## Finding the biaxial strain in the (0001) plane that gives Pb2SeS (R-3m) the mean nearest-neighbour distance we want

We want to find the biaxial strain in the (0001) plane at which Pb2SeS (R-3m) has a mean nearest-neighbour distance of 3.043 Å, give or take 0.003 Å. To get there, we run PBE in VASP 6.6.1. Keep in mind that the choices are 0, +1.5, +3 and +4.5 %. We can't do a run at any other setting.

Starting at 0 %, we get 3.037 Å. We know that stretching a crystal usually moves its atoms apart. With the current value too low, the sensible next step is +1.5 %, and that gives 3.051 Å. No available setting hits the target. The results for 0 % and +1.5 %, which are next to each other, lie on either side of 3.043 Å, but both fall outside the tolerance. The closest is 0 %, with 3.037 Å. Linear interpolation between them gives about +0.6 %.